Which of these 9 crystals that contain barium has a minimum direct gap of 1.515 eV, within 0.100 eV? We find out by calculating one candidate after another with PBEsol in VASP.

From earlier calculations, the formation energy of each candidate is already known:

```
candidate               formation energy (eV/atom)
BaNi2N2O8 (R-3)                            -0.7651
BaCaAsI (Pmm2)                             -1.1717
BaSrScSbO6 (R3)                            -2.8163
Ba2YSbO6 (Fm-3m)                           -2.8268
BaAgTeF (P4/nmm)                           -1.9959
BaGaGeH (P3m1)                             -0.5645
Ba4ZrTiSn2O12 (I4/mmm)                     -2.8151
BaSrCa2Sn2 (Pmn2_1)                        -0.7156
BaCaZr2O6 (Fm-3m)                          -3.3056
```

Earlier results on crystals that contain barium link the two properties. Where the formation energy is higher, the minimum direct gap is mostly smaller, and this guides which candidate to try.

1. Ba4ZrTiSn2O12 first. Its minimum direct gap is 2.141 eV.
2. Above target. Next is BaAgTeF, with a higher formation energy of -1.9959 eV/atom. Result: 1.569 eV.

This crystal meets the condition, and the search ends here.